The question for Zr3HfO8 (I-42m) is this: at which strain along [110] under uniaxial stress does its density come to 7.183 g/cm³, within 0.005 g/cm³? Calculations with PET-MAD-S 1.6 in UPET 0.3.1 will tell us. The only settings at which we can run the calculation are -2, -1, 0, +1 and +2 %.

The first run, at 0 %, gives 7.136 g/cm³. To correct a value that is too low, we use the fact that stretching a crystal usually lowers its density. It points to -1 % as the next setting, for which we find 7.159 g/cm³. If we draw a straight line through the last two results, it meets the target at roughly -2.0 %. We therefore run at -2 %, the closest setting available, and obtain 7.181 g/cm³. Since this is within the tolerance of the target, the search ends at this point.